**Screening crystals of space group I-42d by band gap**

The search covers 8 crystals of space group I-42d. Target: a band gap of 1.20 eV, within 0.10 eV. Each candidate is calculated in turn, with rSCAN in VASP. Before these calculations, each structure was relaxed with PBE. The mean atomic mass of all candidates is already at hand:

```
candidate,mean atomic mass (u)
AlCuO2,30.63
AgBS2,45.70
LiBS2,20.47
CuBS2,34.62
AgGaS2,60.43
AlCuS2,38.66
BeSiN2,16.28
LiBO2,12.44
```

The choice is guided by earlier results for crystals of space group I-42d. There, a higher mean atomic mass usually means a smaller band gap.

The opening candidate, BeSiN2, yields 4.18 eV. Too high. AlCuS2, with a higher mean atomic mass of 38.66 u, comes next. It yields 2.11 eV. Fitting a straight line to the last two points gives a mean atomic mass of about 48.50 u. AgBS2, at 45.70 u, is the nearest match left. It yields 2.38 eV. Against expectation, AgBS2 moved the result away from the target. The mean atomic mass does not explain everything. Since the result exceeds the target, AgGaS2 is chosen next for its higher mean atomic mass of 60.43 u. Its value is 1.25 eV. This is the crystal sought. The search ends.